# How I found the isotropic strain for a chosen volume per atom in CaO (rock salt)

The question is at which isotropic strain the volume per atom of CaO (rock salt) reaches 13.23 Å³, within 0.04 Å³. I answered it with PBEsol calculations in the unnamed plane-wave code. Runs are only possible at -3, -2.5, -2, -1.5, -1, -0.5, 0, +0.5, +1, +1.5, +2, +2.5 and +3 %, so I'll stick to those.

My first run was at -2.5 %, which gives 12.55 Å³. The result so far is too low, and a stretched lattice has more volume per atom. That points to +0.5 %, and the run there gave 13.75 Å³. From a linear estimate on the last two runs, the target should be at about -0.80 %. I went with -1 %, the nearest option, and it gives 13.14 Å³. The results at -1 % and +0.5 % are on either side of the target, so I picked 0 % in between and got 13.54 Å³. Since -1 % and 0 % bracket the target, the next run was at -0.5 %, between the two. That gives 13.34 Å³. So the search ends without a match. The neighbours -1 % and -0.5 % straddle 13.23 Å³, and neither is close enough. I would report -1 %, which gave 13.14 Å³, and note that a linear estimate places the target near -0.77 %.